BPO4 (I-4): setting the band gap through the choice of biaxial strain in the (100) plane

I searched for the biaxial strain in the (100) plane that gives BPO4 (I-4) a band gap of 7.8 eV, accepting a deviation of 0.1 eV. All runs used r2SCAN with GPAW 26.7.0. Runs are possible at 0, +1, +2 and +3 % and at no other settings.

At +2 %, the calculation gives 8.0 eV.

The value is above the target. Since one point does not indicate the direction, I tried 0 % next, which gave 8.2 eV.

That moved away from the target. Going in the opposite direction, to +3 %, gave 7.8 eV.

This meets the target within the tolerance. The search is complete after three runs.

All of the runs discussed so far are collected in the following table, in the sequence in which they were performed.

```
strain (%)  band gap (eV)
2                     8.0
0                     8.2
3                     7.8
```